An effective hole mass of 0.24 mₑ, within 0.04 mₑ, is sought among 11 crystals that contain indium. For this purpose, the candidates are calculated individually with SIESTA 5.4.2 at the PBEsol level.

The following table lists the minimum direct gap of the candidates as determined in earlier calculations.

```
candidate  structure  minimum direct gap (eV)
YSc3InN5          Cm                      1.3
InBN2           P3m1                      0.9
LiInO2          Cmmm                      1.3
AlIn4SbP4        I-4                      0.9
SrLaInO4        I4mm                      3.5
Sc6AlInN8       C2/m                      0.5
ScInS3            Cm                      1.0
GaInCdTe4        I-4                      1.0
AlGaIn2N4         Cm                      0.9
YGaInN3           Cm                      1.9
GaIn5P6         P3m1                      0.4
```

Among crystals that contain indium, earlier results indicate that the effective hole mass is mostly larger where the minimum direct gap is larger. This trend was used in selecting candidates.

A first calculation is performed for InBN2 and yields an effective hole mass of 0.41 mₑ.

With the result above the target, Sc6AlInN8 is selected next for its smaller minimum direct gap of 0.5 eV. This yields 0.35 mₑ.

A crystal with a smaller minimum direct gap is required because the result lies above the target. GaIn5P6, with a minimum direct gap of 0.4 eV, is calculated next and gives 0.14 mₑ.

A minimum direct gap between 0.4 eV and 0.5 eV is indicated by the search rule together with the results obtained so far. Since no untried candidate has a minimum direct gap within these bounds, no further calculations were carried out. The closest result, 0.14 mₑ, was obtained for GaIn5P6.